## Crystals of space group P-4m2: finding a match for a target maximum zone-centre phonon frequency without LO shift

Out of 13 crystals of space group P-4m2, which one has a maximum zone-centre phonon frequency without LO shift of 173.4 cm⁻¹, within 20.0 cm⁻¹? We calculate maximum zone-centre phonon frequency without LO shift one candidate at a time with RPBE in SIESTA 5.4.2. Let's start from what we have: the volume per atom of every candidate, known from earlier calculations.

```
candidate  volume per atom (Å³)
Al2PN                    15.355
B2PN                      8.921
MoSiC2                   12.130
Al2SbAs                  27.458
ZrGe2Sn                  31.405
NbGe2Sn                  29.496
GaAlSb2                  31.312
HfSiC2                   13.550
Ge2SnPb                  33.492
In2SbAs                  34.695
AlSbP2                   26.196
Hg4TeS3                  29.232
TaSiC2                   12.751
```

Here's a helpful pattern: among crystals of space group P-4m2, the volume per atom and the maximum zone-centre phonon frequency without LO shift tend to move in opposite directions. A larger volume per atom mostly means a lower maximum zone-centre phonon frequency without LO shift.

1. The first candidate is MoSiC2, which gives 699.5 cm⁻¹.
2. The value being too high, the search turns to ZrGe2Sn, which has a larger volume per atom (31.405 Å³). Its calculated value is 216.7 cm⁻¹.
3. A linear estimate from the last two runs points to a volume per atom of around 33.134 Å³. So next is Ge2SnPb, at 33.492 Å³, and the result is 196.1 cm⁻¹.
4. Too high. Next is In2SbAs, whose volume per atom is larger at 34.695 Å³, and it gives 185.2 cm⁻¹.

This crystal fits, and the search ends after four runs.